The question is at which strain along [001] under uniaxial stress the volume per atom of Cu2ZnSnS4 (I-4) reaches 20.42 Å³, within 0.01 Å³. I answered it with SevenNet-l3i5 calculations in SevenNet. The choice is limited to 0, +1, +2 and +3 %, so any answer has to be one of those.

Starting at 0 %, the run gives 20.39 Å³. At this point the result is too low. The physics helps here: stretching a crystal usually gives it more volume. So +2 % is the sensible next step, and it returns 20.46 Å³. The linear estimate through the last two runs is about +0.9 %. Running the nearest setting, +1 %, gives 20.43 Å³. That meets the target within the tolerance, and the search ends here.